Question: which of the 10 crystals with the antifluorite structure has an isotopically pure lattice thermal conductivity at 300 K of 2.09 W/(m K), within 0.40 W/(m K)? The isotopically pure lattice thermal conductivity at 300 K is calculated with PET-OMat-S in UPET, one candidate at a time.

The table gives the known mean atomic mass of each candidate.

| candidate | mean atomic mass (u) |
|---|---|
| Na2S | 26.01 |
| Be2C | 10.01 |
| K2S | 36.75 |
| Na2O | 20.66 |
| Li2S | 15.31 |
| Li2Te | 47.16 |
| Li2Se | 30.95 |
| Na2Te | 57.86 |
| Rb2S | 67.67 |
| Na2Se | 41.65 |

Trend for crystals with the antifluorite structure from earlier results: higher mean atomic mass, mostly lower isotopically pure lattice thermal conductivity at 300 K. The candidates are chosen accordingly.

Starting with Li2Te, the isotopically pure lattice thermal conductivity at 300 K comes out as 7.43 W/(m K).

Since the last result is too high, the next candidate has a higher mean atomic mass: Na2Te, at 57.86 u, giving 2.87 W/(m K).

Too high. Next candidate, higher in mean atomic mass: Rb2S (67.67 u), with 1.90 W/(m K).

The result matches the target 2.09 W/(m K), so this is the crystal looked for. The search stops after three runs.